Screening crystals that contain arsenic by mean nearest-neighbour distance

The question is which of 9 crystals that contain arsenic has a mean nearest-neighbour distance of 2.65 Å, within 0.01 Å. The mean nearest-neighbour distance is calculated with SCAN+rVV10 in VASP, one candidate at a time. The following table lists the candidates with the mean atomic mass of each, taken as known.

<table>
<tr><th>candidate</th><th>mean atomic mass (u)</th></tr>
<tr><td>In4SbAs2P (P-42m)</td><td>95.2</td></tr>
<tr><td>SrTaNiAs2 (I-4m2)</td><td>95.4</td></tr>
<tr><td>In4BiAs3 (P-43m)</td><td>111.6</td></tr>
<tr><td>In3AsP2 (I-4m2)</td><td>80.2</td></tr>
<tr><td>Ca2MgAsN (P4/mmm)</td><td>38.7</td></tr>
<tr><td>Al5GaAs6 (P-4m2)</td><td>54.5</td></tr>
<tr><td>Ga3AsP2 (I-4m2)</td><td>57.7</td></tr>
<tr><td>CdSiAs2 (I-42d)</td><td>72.6</td></tr>
<tr><td>Al3AsP2 (I-4m2)</td><td>36.3</td></tr>
</table>

Earlier results for crystals that contain arsenic point to a tendency for the mean nearest-neighbour distance to be larger when the mean atomic mass is higher, and the search makes use of this.

The calculation for Al3AsP2, the first candidate, yields a mean nearest-neighbour distance of 2.38 Å. Since the result lies below the target, the next candidate should have a higher mean atomic mass. The crystal SrTaNiAs2, with 95.4 u, gives 2.65 Å. The result lies within the allowed deviation from the target, and this crystal ends the search.